# Tuning the density of AlGaO3 (Cm) by biaxial strain in the (010) plane

We search for the biaxial strain in the (010) plane that brings the density of AlGaO3 (Cm) to 4.82 g/cm³, with a tolerance of 0.01 g/cm³. Each run uses MACE-MPA-0 in MACE 0.3.16. The choice of settings is limited to -3, -2, -1 and 0 %.

We start at 0 % and obtain 4.67 g/cm³. So far the result is too low. We know that stretching a crystal usually lowers its density. This points to -2 % as the next setting, which gives 4.81 g/cm³. The result lies within the tolerance, and the target of 4.82 g/cm³ is met after two runs.